This section searches 9 crystals of space group P4/mmm that contain molybdenum for one with an elastic constant C11 of 243 GPa, to within 10 GPa. Candidates are calculated one at a time with SevenNet-l3i5 in SevenNet.

Earlier calculations provide the volume per atom of each candidate, and the table below summarises them.

| candidate | volume per atom (Å³) |
|---|---|
| CrMoN2 | 9.5 |
| NbMoCN | 10.8 |
| NiMo | 13.2 |
| Ti2RuMo | 15.1 |
| TiMoCN | 10.0 |
| TiAl5CoMo | 14.8 |
| MoSiGe | 14.6 |
| CoMoSi4 | 14.4 |
| TiMoN2 | 9.9 |

Earlier results suggest a useful rule for crystals of space group P4/mmm that contain molybdenum: where the volume per atom is larger, the elastic constant C11 is mostly lower. The search followed this rule in choosing candidates.

1. For TiMoCN, the first candidate, the elastic constant C11 is 441 GPa.
2. Since the result lies above the target, the next candidate should have a larger volume per atom. This is TiAl5CoMo, with 14.8 Å³, and its calculation gives 161 GPa.
3. A straight line through the last two results puts the target at a volume per atom of about 13.4 Å³. Of the remaining candidates, NiMo comes nearest, with 13.2 Å³, and it gives 345 GPa.
4. By a linear estimate from the last two runs, the target lies at a volume per atom of about 14.1 Å³. The calculation for the nearest remaining candidate, CoMoSi4 with 14.4 Å³, gives 169 GPa.

Within the four runs that were made, no crystal reached the target. The remaining window for the volume per atom, bounded by 13.2 Å³ below and 14.4 Å³ above, follows from the results and from the rule that directed the search, and none of the untried candidates lies inside it. The nearest value obtained was that of CoMoSi4, 169 GPa.